# Finding the pressure that gives Ti (bcc) the wanted lattice parameter a

We want the pressure that brings the lattice parameter a of Ti (bcc) to 3.231 Å, allowing 0.003 Å either way. Calculations with PBE in SIESTA 5.4.2 settle this. Calculations are only available at the following settings: 0, 1.5, 3 and 6 GPa.

To begin with, we calculate at 0 GPa and get 3.261 Å. The value so far is too high. Since pressure usually shortens the lattice parameters, the next setting to try is 1.5 GPa, which gave 3.246 Å. From a straight line through the two latest points, the target should lie near 3.0 GPa. At 3 GPa, the nearest available setting, we get 3.233 Å. That is within the tolerance, so the search stops here.